Using UPET with PET-MAD-S 1.6, we calculate the Young's modulus of 15 crystals that contain phosphorus, one at a time, looking for a value of 362.23 GPa within 8.00 GPa.

Earlier calculations give the mean nearest-neighbour distance of each candidate, as listed in the table below.

| candidate | mean nearest-neighbour distance (Å) |
|---|---|
| Sb4As2PNF2 (Cm) | 2.1970 |
| BaGe2P2 (I4/mmm) | 2.7203 |
| AuP2 (P2_1/c) | 2.2591 |
| Ga6PN5 (Cm) | 1.9819 |
| BP (wurtzite) | 1.9628 |
| In4Sb2PN (R3m) | 2.5103 |
| AlGa4P5 (I-4m2) | 2.3613 |
| AlSbP2F2 (P2/m) | 2.0475 |
| GaIn2AsP2 (P3m1) | 2.4742 |
| Al2PN (Cm) | 2.0265 |
| YSc2InP4 (I4/mmm) | 2.7349 |
| Au4PbP10 (R3m) | 2.2909 |
| Li4CdP2 (R-3m) | 2.4908 |
| Cd2PI (R3m) | 2.6060 |
| Ga2In2SbAsP2 (Cm) | 2.4695 |

Earlier results for crystals that contain phosphorus show that those with a larger mean nearest-neighbour distance mostly have a lower Young's modulus, and we use this to guide the choice.

For Sb4As2PNF2, the first candidate, the calculated Young's modulus is 31.46 GPa. The result is below the target, so we move to a crystal with a smaller mean nearest-neighbour distance. We choose BP (1.9628 Å), which gives 361.56 GPa. As this falls within the tolerance, the search ends with this crystal, after two runs in total.